Which biaxial strain in the (0001) plane yields a density of 5.51 g/cm³ (within 0.01 g/cm³) for ZnTe (wurtzite)? We answer with PET-OMat-S calculations in UPET. The set of possible settings consists of -1.2, 0, +1.2 and +2.4 % and nothing in between.

We begin with 0 %. The result is 5.42 g/cm³. We know that stretching a crystal usually lowers its density. With the current value too low, this points to -1.2 %, which yields 5.52 g/cm³. The result meets the target 5.51 g/cm³ within the tolerance, and we stop here after two runs.